Among 11 crystals that contain yttrium, a crystal is sought whose effective hole mass equals 0.244 mₑ to within 0.050 mₑ. Candidates are calculated one after the other with r2SCAN in the unnamed code. The crystal structures used here had previously been relaxed with PBE. For each candidate, the minimum direct gap has been obtained in earlier calculations. These values are as follows.

```
candidate          minimum direct gap (eV)
YGa5N6 (P3m1)                         1.89
SrY4PbO8 (Amm2)                       3.65
YIn2BN4 (I4/mmm)                      0.65
YAlN2 (C2/m)                          2.40
LuYAl2O6 (P4/mmm)                     4.15
YSc7N8 (C2/m)                         1.22
YTaPb2O6 (Amm2)                       3.58
Y2AlGa2InN6 (P1)                      2.60
Y2Ni2BiSb (R3m)                       1.13
YAlIn2N4 (I4/mmm)                     0.95
YScAl2O6 (P4/mmm)                     2.89
```

Earlier results for crystals that contain yttrium show that those with a larger minimum direct gap mostly have a larger effective hole mass. This guides the choice of candidates.

For YAlIn2N4, the first candidate, the calculated effective hole mass is 0.550 mₑ.

The result lies above the target. Moving to a smaller minimum direct gap, the next candidate is YIn2BN4, at 0.65 eV, and it gives 0.233 mₑ.

The search is complete, since this crystal meets the target, 0.244 mₑ.